### Finding the strain along [001] under uniaxial stress at which InP (zinc blende) reaches a target lattice thermal conductivity at 300 K

In this protocol the strain along [001] under uniaxial stress is varied until the lattice thermal conductivity at 300 K of InP (zinc blende), calculated with PBEsol in VASP, matches 63.06 W/(m K) within 0.10 W/(m K). Within the present set of calculations, the setting can take only the values -2.25, -1.5, -0.75 and 0 %, and values in between are not accessible.

Starting at 0 %, we obtain 64.30 W/(m K).
With the first run placed at the outermost setting and its result above the target, every remaining candidate lies on one side. The next step is −0.75 %, and it gives 63.10 W/(m K).
Since this falls inside the tolerance, the search ends, after two runs in total.